For Si2GeO6 (C2), the biaxial strain in the (001) plane that gives a volume per atom of 13.82 Å³ within 0.03 Å³ is determined with PET-OMat-S, using UPET. Only the settings 0, +0.8, +1.6 and +2.4 % are available for runs.

A value of 13.64 Å³ results from the initial run at 0 %. Because stretching a crystal usually gives it more volume, and the value so far is too low, the search was moved to +1.6 %. A value of 13.99 Å³ was found. By linear estimate, the target should be reached at about +0.82 %. The next run is therefore made at +0.8 %, which gives 13.82 Å³. The tolerance is met, and the search is concluded after three runs.